To establish the share of Ga replaced by Al at which the lattice parameter c of Ga4As3P (Amm2) equaled 11.2298 Å to within 0.0020 Å, a series of PBEsol calculations was run in VASP. Only the settings 0, 12.5, 50, 87.5 and 100 % were available for the calculations.

A first calculation was performed at 0 % and yielded 11.2088 Å. With the first result too low at an end of the available range, all remaining candidates lay on a single side. 12.5 % was tried next and gave 11.2164 Å. Drawing a straight line through the last two points gave an estimate of about 35 %. The nearest available setting was 50 %, which gave 11.2294 Å. The result was accordingly accepted as matching the target of 11.2298 Å, and the search was stopped.